# Searching crystals that contain oxygen for a chosen minimum direct gap

Which of 14 crystals that contain oxygen has a minimum direct gap of 1.9 eV, within 0.1 eV? We calculated the minimum direct gap one candidate at a time with PBEsol in GPAW 26.7.0. Earlier calculations provide the formation energy for the candidates, as summarised in the table.

```
candidate    structure  formation energy (eV/atom)
La2O3            P-3m1                      -3.457
Ge2SnO4           Pbam                      -1.383
NaLaHfTiO6       F-43m                      -3.113
Cd2AgBiO4       Pmc2_1                      -0.773
ZrO2          fluorite                      -3.508
HfCd2GeO6           R3                      -2.008
SrTiSnPbO6      P4/mmm                      -2.318
Hf3SnO8           Fmm2                      -3.057
HfSiSn2O8         C2/m                      -2.360
TiTeO4            Cmmm                      -1.957
NbVBi2O8         I-4m2                      -2.026
BaSr2TiMoO8        R3m                      -2.806
V2AuSbO7            C2                      -1.693
Cd3Te3O10         P2_1                      -1.124
```

For crystals that contain oxygen, earlier results show a smaller minimum direct gap mostly where the formation energy is higher, so this trend guides the search. We started with HfSiSn2O8, which gives 2.4 eV. Too high, so a higher formation energy was needed next. HfCd2GeO6, with a formation energy of -2.008 eV/atom, yields 2.1 eV. Joining the last two results by a straight line suggests a formation energy of roughly -1.773 eV/atom. The closest remaining candidate is V2AuSbO7, at -1.693 eV/atom, which yields 1.8 eV. This is within the tolerance, so the crystal sought has been found after three runs.